The aim is to find the biaxial strain in the (0001) plane at which NaLiS2 (P6_3/mmc) has a minimum direct gap of 0.87 eV (within 0.01 eV), using PBE calculations carried out with ABINIT. Only the settings 0, +0.75, +1.5 and +2.25 % were accessible in the calculations.

The first run, at +0.75 %, gives 0.93 eV. This is above the target, and since a single run does not show which direction to take, a second run follows at +1.5 %, giving 0.98 eV.

A straight line through the last two runs reaches the target at about -0.15 %. The nearest available setting is 0 %, which gives 0.88 eV. That is close enough to 0.87 eV, and the search concludes after three runs.